MnNi (Amm2): strain along [010] under uniaxial stress required for a given density

Calculations with PBEsol in GPAW were used to find at which strain along [010] under uniaxial stress the density of MnNi (Amm2) came to 8.79 g/cm³, within 0.01 g/cm³. The available settings were limited to 0, +1, +2 and +3 %, and no runs were made at other values.

At +3 %, the starting point, the result was 8.67 g/cm³. The result up to this point was too low. Because stretching a crystal usually lowers its density, the setting was changed to +1 %. This gave 8.75 g/cm³.

The straight line through the two most recent results crossed the target near 0.0 %. At 0 %, the nearest available setting, the result was 8.79 g/cm³. With this value inside the tolerance, the search was complete after three runs.